This section searches for the biaxial strain in the (001) plane that brings the mean nearest-neighbour distance of GeSnSeS (Pmc2_1) to 2.577 Å, to within 0.001 Å, using rev-vdW-DF2 calculations in VASP. The choice is limited to -2, -1, 0, +1 and +2 %, since these are the only settings at which runs can be made.

The result of the first run, at 0 %, is 2.574 Å.

It is known that stretching a crystal usually moves its atoms apart. As the value obtained so far is too low, the search moves to +1 %, and the result there is 2.577 Å. The result lies within the tolerance, and the search stops here.